For ZrCdBr2O2 (P4mm), the goal is a lattice parameter c of 8.07 Å within 0.03 Å, and PBE+D3(BJ) calculations in VASP 6.6.1 are used to find the pressure that achieves it. Because the runs could be performed only at 0, 1, 2 and 4 GPa, the search for the wanted value is restricted to these settings.

We begin at 0 GPa, which yields 8.42 Å. The value so far was too high. Because pressure usually shortens the lattice parameters, the next run used 1 GPa, which gave 8.22 Å.

The straight line through the two latest points crosses the target at about 1.8 GPa, and the nearest available setting, 2 GPa, yields 8.06 Å. The value is therefore acceptable, and the search concludes after three runs in total.